At which pressure does the minimum direct gap of NaLaHf2O6 (P4/mmm) come to 3.675 eV, to within 0.005 eV? Calculations with PBE in Quantum ESPRESSO are used to find out. Settings other than 0, 3, 6 and 9 GPa cannot be run.

The search starts at 0 GPa, with a result of 3.602 eV. Because the first run was made at an end setting and gave a value below the target, the search can continue on one side only. The next run uses 6 GPa and gives 3.674 eV. The result is within the tolerance, so no further runs are needed. Total: two runs.